## Tuning the effective electron mass of Zn5CdO6 (Cm) by share of Zn replaced by Mg

This search finds the share of Zn replaced by Mg that brings the effective electron mass of Zn5CdO6 (Cm) to 0.205 mₑ, with a tolerance of 0.010 mₑ. All runs were done with r2SCAN in VASP 6.6.1. Only the settings 0, 20, 60, 80 and 100 % can be used here, so any value in between has to be judged from these runs.

Starting at 100 %, we obtain 0.358 mₑ. Starting from an extreme setting, the first result was too high. Settings on that side are exhausted by definition, so we move inward to 80 %. The result there is 0.329 mₑ. The direction was right, but the step was too short. The next run, further on at 60 %, gives 0.294 mₑ. The last two runs suggest, by a straight line, a setting of about 9 %. At 0 %, the closest available, the result is 0.159 mₑ. A linear estimate from the last two runs puts the target near 20 %. We run at 20 %, the closest available setting, and get 0.206 mₑ. This is acceptably close to the target of 0.205 mₑ, so the search is complete.